This section follows a search for the biaxial strain in the (001) plane that brings the density of Sr2LaNbO6 (Pmm2) to 4.566 g/cm³, with a tolerance of 0.010 g/cm³, based on PET-OMat-S runs in UPET. Runs are available at -3, -1.5, 0, +1.5 and +3 % and at no other settings, which means the setting in question can only be one of these.

Starting at −1.5 %, the calculation gives 4.679 g/cm³. It is known that stretching a crystal usually lowers its density. With the current value too high, this pointed the search toward 0 %, and the run there gave 4.610 g/cm³. From a straight line through the last two runs, the target should be reached at about +1.0 %. The next run is therefore made at +1.5 %, the nearest setting available, and gives 4.569 g/cm³. The result is within the tolerance of the target, which concludes the search.